The problem is to find the share of Ga replaced by Al at which the density of GaAs (zinc blende) reaches 4.072 g/cm³, within 0.080 g/cm³. Calculations with PET-MAD-S 1.6 in UPET are used to answer it. The search is restricted to the settings at which runs can be performed, namely 0, 25, 50, 75 and 100 %.

The calculation at 50 %, our starting point, gives 4.472 g/cm³.

The value exceeds the target, but one run does not tell us which way to proceed. We therefore try 25 %, which gives 4.870 g/cm³.

From a linear estimate based on the last two runs, the target should be reached at about 75 %. The run at 75 %, the nearest possible setting, gives 4.082 g/cm³.

This lies within the tolerance of the target, and the search ends here after three runs.